The question is which biaxial strain in the (100) plane brings the minimum direct gap of Ge5SnN8 (Pm) to 2.094 eV, within 0.008 eV. Calculations with r2SCAN in the unnamed code answer it. Runs are available only at -1, -0.5, 0, +0.5 and +1 %.

Run 1 at 0 % yields 2.057 eV. This is below the target. To find which way to go, a second run follows at -1 %. It gives 2.126 eV. A straight line through the last two runs reaches the target at about -0.54 %. The nearest available setting, -0.5 %, gives 2.095 eV. The result lies within tolerance. Total: three runs.